Among 12 crystals that contain arsenic, one is sought whose Debye temperature equals 319.45 K, to within 4.00 K. Candidates are calculated one after another with SevenNet-0, using SevenNet. The table below lists the volume per atom of every candidate, taken from earlier calculations.

| candidate | structure | volume per atom (Å³) |
|---|---|---|
| In5AsP4 | Imm2 | 26.908 |
| AlBAsN | P3m1 | 12.611 |
| Al2In3AsP4 | Cm | 24.487 |
| Si2Sb3AsO14 | P3 | 14.755 |
| Al2In4Sb5As | P3m1 | 33.096 |
| In3AsO6 | R3 | 13.325 |
| AlIn2As3 | Cm | 27.489 |
| AlIn2As3 | P3m1 | 27.544 |
| VMnAs2 | P-3m1 | 16.129 |
| CoNiAsP | P-3m1 | 13.099 |
| Al6Sb5As | P3m1 | 29.056 |
| Al3SbAs2 | I-4m2 | 25.472 |

Earlier results for crystals that contain arsenic show that those with a larger volume per atom mostly have a lower Debye temperature, and this tendency guides the choice of candidates.

The initial candidate, Al2In4Sb5As, gives a value of 167.64 K. As the result is too low, VMnAs2 is chosen next, its volume per atom of 16.129 Å³ being smaller. It produces 269.17 K. This result is too low, so a crystal with a smaller volume per atom is taken next: AlBAsN, whose volume per atom is 12.611 Å³. It gives 490.69 K. Joining the last two results by a straight line indicates a volume per atom of roughly 15.330 Å³ for the target. The nearest remaining candidate is Si2Sb3AsO14 (14.755 Å³), which gives 320.95 K. With this value the search is complete, as this crystal meets the requirement.